### Matching a target band gap within a set of crystals that contain tin

Among 8 crystals that contain tin, we look for one with a band gap of 1.925 eV within 0.100 eV, calculating the band gap with revPBE in Quantum ESPRESSO 7.5 for one candidate at a time. For the structures, we rely on a prior relaxation with PBEsol.

For all candidates, the mean atomic mass is known in advance, as the following table shows.

| candidate | structure | mean atomic mass (u) |
|---|---|---|
| SnO2 | I-42d | 50.2 |
| Si5Sn | P2/m | 43.2 |
| HfSnO4 | Pnc2 | 60.2 |
| InSn3 | Fm-3m | 117.7 |
| Si3SnO8 | C2/m | 27.6 |
| MgSnO3 | R-3 | 38.2 |
| Sn2Sb2O7 | P2_1/c | 53.9 |
| SnSe2 | I-42d | 92.2 |

For crystals that contain tin, earlier results link a higher mean atomic mass to a mostly smaller band gap, and the search relies on this link. For the first candidate, Si3SnO8, the calculation yields 3.441 eV. Since the result is too high, the next candidate has a higher mean atomic mass. We choose HfSnO4 (60.2 u) and obtain 3.180 eV. The value exceeds the target, so we move to SnSe2, whose mean atomic mass of 92.2 u is higher. It gives 1.143 eV. After three runs, the search ends without a match. The results so far and the rule that guides the search place the wanted crystal at a mean atomic mass between 60.2 u and 92.2 u, yet none of the untried candidates falls in this range. The closest result is that of SnSe2, at 1.143 eV.